The goal is to find the thickness of a film with (0001) faces at which the electron affinity of LiNbO3 (R-3) comes to 3.139 eV, give or take 0.002 eV. The tool for this is optB88-vdW, run in CP2K 2026.2. Runs were possible at a fixed set of values, namely 4.7, 9.5, 14.2 and 18.9 Å.

At 14.2 Å, the first calculation yields 3.135 eV.

Too low, then. One point alone does not reveal the direction, so the next run is at 18.9 Å. It returns 3.139 eV.

This result is close enough to the target of 3.139 eV. The search is over after two runs.